Search over thickness of a film with (110) faces for a target ionisation energy in BN (zinc blende)

For BN (zinc blende) we set out to find the thickness of a film with (110) faces at which its ionisation energy reaches 6.713 eV, within 0.020 eV, by calculation with r2SCAN in VASP 6.6.1. The calculations could only be carried out at 3.8, 5.1, 6.4 and 7.7 Å, so the answer has to be read from these settings.

A first run at 6.4 Å yielded 6.787 eV. Since the value was above the target and one run alone gave no indication of direction, we tried 5.1 Å next and obtained 6.712 eV. The result matches the target of 6.713 eV within the tolerance, and with two runs made the search was finished.